Tuning the band gap of WMoSe3S (P3m1) through the biaxial strain in the (0001) plane

The question for WMoSe3S (P3m1) is this: at which biaxial strain in the (0001) plane does its band gap come to 0.81 eV, within 0.04 eV? Calculations with HSE06@PBE in GPAW 26.7.0 will tell us. The geometries entering these calculations come from a prior relaxation with PBE+D3(BJ). The only settings at which we can run the calculation are -3, -1.5, 0, +1.5 and +3 %.

We begin at 0 %, where the calculation yields 0.93 eV.

This is too high, and a single run does not tell us which way to move, so we make a second run at −1.5 %. It gives 0.95 eV.

The last step went the wrong way, so we turn to the other side, to +1.5 %. It gives 0.91 eV.

Since the last step helped but did not reach the target, we go further, to +3 %, where the calculation gives 0.73 eV.

Between the neighbouring settings +1.5 % and +3 % the result passes through the target of 0.81 eV, but neither of them lands within the tolerance. The best we can offer is +3 %, at 0.73 eV. A straight line through the two results suggests that the target corresponds to roughly +2.3 %.